Search among crystals of space group P6_3mc for a target volume per atom

Among 12 crystals of space group P6_3mc, one with a volume per atom of 33.89 Å³, within 1.00 Å³, was sought. Each candidate was calculated in turn with PET-OMAD-S in UPET. Known values of mean atomic mass for the candidates are listed below.

| candidate | mean atomic mass (u) |
|---|---|
| LiCoO2 | 24.47 |
| MoSiC2 | 37.01 |
| MgZn2O3 | 33.84 |
| LiBeSb | 45.90 |
| BaReO3 | 74.31 |
| KHgSb | 120.48 |
| ZnTe | 96.49 |
| MgHgTe2 | 120.02 |
| MoN | 54.98 |
| MgZnSe2 | 61.91 |
| ScAuGe | 104.85 |
| ScCdGe | 76.67 |

Candidates were chosen using a trend seen in earlier results for crystals of space group P6_3mc, where a higher mean atomic mass mostly came with a larger volume per atom.

The first calculation, for ScCdGe, gave a volume per atom of 19.15 Å³.

The result was below the target, and the next candidate was chosen with a higher mean atomic mass. This was MgHgTe2 (120.02 u), which gave 33.95 Å³.

MgHgTe2 met the target with 33.95 Å³, after two runs.